Adjustment of the band gap of YScSi2O7 (C2) by biaxial strain in the (001) plane

The question addressed here is what biaxial strain in the (001) plane gives YScSi2O7 (C2) a band gap of 4.64 eV, within 0.01 eV. It is answered by a sequence of PBE calculations in VASP 6.6.1. Calculations are available only at the following settings: -1.5, -0.75, 0, +0.75 and +1.5 %.

The initial setting is 0 %, and the corresponding result is 4.61 eV.

Being too low, this value calls for a second run, since the direction cannot be inferred from one point. At −0.75 % the result is 4.64 eV.

The result is within the tolerance, so no further run is needed. In total, two runs were made.